Target: a strain normal to the plane of −0.511 % for TiSn3S8 (R-3m), within 0.100 %. To get there, the biaxial strain in the (11-20) plane is changed and each run is calculated in VASP with r2SCAN. Calculations are limited to -2, -1, +1 and +2 %.

At +2 % the result is −1.010 %. Current value too low. As a crystal that is stretched in a plane usually gets thinner across it, +1 % is the setting to try now. It gives −0.534 %. Target reached, and the search ends after two runs.